# The minimum direct gap of crystals of space group C2/m and the search for a match

Which of 8 crystals of space group C2/m has a minimum direct gap of 1.026 eV, within 0.070 eV? We calculate the minimum direct gap for one candidate at a time, with PBEsol+D3 in GPAW 26.7.0. The crystal structures were relaxed beforehand with a different method, PBE+D3(BJ). The mean atomic mass of every candidate is already known. The table lists it.

| candidate | mean atomic mass (u) |
|---|---|
| InBr3 | 88.6 |
| GaIn2Se3 | 89.4 |
| BiSbTeSe2 | 123.3 |
| Mg2SnBr6 | 71.9 |
| CdHgBr4 | 105.4 |
| InSe | 96.9 |
| Ga3SeS2 | 58.7 |
| Mg2BrCl3 | 39.1 |

A rule of thumb guides the next pick. In earlier results for crystals of space group C2/m, those with a higher mean atomic mass mostly have a smaller minimum direct gap. The first candidate is InSe. Its minimum direct gap comes out at 0.917 eV. The result is below the target. We turn to a crystal with a lower mean atomic mass: InBr3, at 88.6 u. Its result is 2.413 eV. A straight line through the last two results puts the target at a mean atomic mass of about 96.3 u. Of the crystals left, GaIn2Se3 comes closest, at 89.4 u. It gives 1.000 eV. This crystal is the one that was sought, and the search stops.